Which of 11 crystals of space group Pmma has a mean nearest-neighbour distance of 2.61 Å, within 0.04 Å? We calculate the mean nearest-neighbour distance for one candidate at a time, using PET-OMAD-S in UPET.

The mean atomic mass is already known for every candidate. It is listed below.

| candidate | mean atomic mass (u) |
|---|---|
| SiGe | 50 |
| ZrHfV2Re2 | 124 |
| ZrSiO4 | 31 |
| TaPt | 188 |
| MgZn | 45 |
| WMo3 | 118 |
| YTaO4 | 56 |
| AgHgTeI | 141 |
| TiSiO4 | 23 |
| HfSiO4 | 45 |
| LiZn | 36 |

A trend from earlier results guides the choice. Among crystals of space group Pmma, those whose mean atomic mass is higher mostly have a mean nearest-neighbour distance that is larger.

First in line is MgZn. The calculated mean nearest-neighbour distance is 2.80 Å. Too high. To bring the value down, we move to a lower mean atomic mass. The next candidate is TiSiO4 with 23 u, and it gives 1.68 Å. That is too low, so next we pick a crystal with a higher mean atomic mass: LiZn, at 36 u. It gives 2.61 Å. We stop at LiZn. Its value of 2.61 Å meets the target of 2.61 Å, after three runs in total.